## Search over biaxial strain in the (001) plane for a target minimum direct gap in NaMgF3 (Pnma)

The question was at which biaxial strain in the (001) plane the minimum direct gap of NaMgF3 (Pnma) reaches 6.68 eV, within 0.01 eV. We answered it with PBEsol calculations in CP2K. All calculations started from structures that had been relaxed with r2SCAN. The possible settings were 0, +0.75, +1.5 and +2.25 %, and runs were restricted to these.

Starting at +1.5 %, we obtained 6.76 eV. The value was above the target. Since the direction was not yet known, we tried +0.75 % next and got 6.83 eV. From a linear estimate through the last two runs, the target lay at about +2.36 %. We ran the nearest available setting, +2.25 %, and got 6.68 eV. That result met the target of 6.68 eV, and no further runs were made.